**Adjusting the share of Zr replaced by Hf to reach a target band gap in ZrO2 (P2_1/c)**

The task is to find the share of Zr replaced by Hf at which ZrO2 (P2_1/c) has a band gap of 3.573 eV, within 0.020 eV. For this, calculations are made with PBE in CP2K. The choice of settings is limited, since a run can be set up only at 0, 25, 50, 75 and 100 %.

The first run is made at 100 %, and a value of 3.960 eV is obtained. The search was started at an extreme setting, and the result came out too high. Only one direction is left open. With 50 %, the next run yields 3.730 eV. A straight line through the last two runs reaches the target at about 16 %. The nearest setting available is 25 %, where 3.620 eV is obtained. The direction of the last step was correct, but a larger change is needed. The calculation is therefore repeated at 0 %, and 3.567 eV is found. The required accuracy has been reached, and the search is finished with four runs. If the runs are interpolated, exactly 3.573 eV would be reached at about 2.8 %.